A beginner's guide to choosing among crystals that contain nitrogen by minimum direct gap

We want to find, among 15 crystals that contain nitrogen, a crystal with a minimum direct gap of 3.06 eV, allowing 0.10 eV either way. The minimum direct gap is calculated for one candidate after another with HSE03 in the unnamed code. The geometry of each crystal comes from an earlier relaxation with PBE, a separate method. Here is the mean atomic mass of each candidate, known before the search begins.

| candidate | mean atomic mass (u) |
|---|---|
| YGa2N3 (P-3m1) | 45.1 |
| Sc3Ga2N5 (I4/mmm) | 34.4 |
| ScAl3Ga2N6 (P3m1) | 29.1 |
| YSc2In3N6 (Cm) | 50.6 |
| YAl2N3 (P-3m1) | 30.8 |
| Sc2AlN3 (R3) | 26.5 |
| YIn2N3 (P-3m1) | 60.1 |
| ScAlIn2N4 (P-42m) | 44.7 |
| Zr3Hf3N8 (Imm2) | 65.8 |
| AlB2N3 (R3) | 15.1 |
| ScN (rock salt) | 29.5 |
| AlIn2N3 (R3) | 49.8 |
| Zr3Sn3N8 (Imm2) | 53.0 |
| AlGa2N3 (R3) | 34.7 |
| Ge3N4 (P6_3/m) | 39.1 |

Earlier results for crystals that contain nitrogen show that those with a higher mean atomic mass mostly have a smaller minimum direct gap. We can use this to guide our choice.

First up is ScAlIn2N4, for which we obtain 2.34 eV.

Since the value falls short, we look for a lower mean atomic mass. Ge3N4 has 39.1 u, and its result is 3.07 eV.

This lies within the tolerance, so the search ends with this crystal.